Question: which of 15 crystals that contain silicon reaches a minimum direct gap of 7.042 eV, within 0.300 eV? I answer it one calculation at a time, with mBJ in VASP. Structural relaxation was done separately, with PBEsol. The mean atomic mass is known in advance for all candidates:

| candidate | mean atomic mass (u) |
|---|---|
| Si3Ge5 (Cm) | 55.9 |
| Si5Ge2 (Cm) | 40.8 |
| Si3GeAs4SeO (P1) | 55.2 |
| Y3SiF5 (P-62m) | 43.3 |
| SiO2 (P4_12_12) | 20.0 |
| SnSiO4 (C222_1) | 35.1 |
| TiSiO4 (Pmmm) | 23.3 |
| HfSiGeO6 (P2) | 41.7 |
| Si7Ge9 (Pm) | 53.1 |
| ZrSi2SnO8 (I-4m2) | 32.8 |
| Al2SiO5 (Pnma) | 20.3 |
| HfSiGeN4 (Cm) | 47.9 |
| Mg2Si (antifluorite) | 25.6 |
| SiCO4 (P2_1) | 17.3 |
| Hf3SiO8 (P2/m) | 57.6 |

I rely on a trend seen in earlier results for crystals that contain silicon: a higher mean atomic mass usually means a smaller minimum direct gap. The first calculation, for Y3SiF5, gives 1.482 eV. Below target. The next choice is SiCO4, with a lower mean atomic mass of 17.3 u, giving 8.489 eV. A straight line through the last two results puts the target at a mean atomic mass of about 22.7 u. Of those left, TiSiO4 comes nearest, at 23.3 u. It gives 2.332 eV. A linear estimate gives a mean atomic mass of about 18.7 u. Among the remaining candidates, SiO2 is closest with 20.0 u. It gives 8.508 eV. The last two results, joined by a straight line, point to a mean atomic mass of about 20.8 u. I pick Al2SiO5, at 20.3 u, and get 7.192 eV. So this is the one, and I stop here.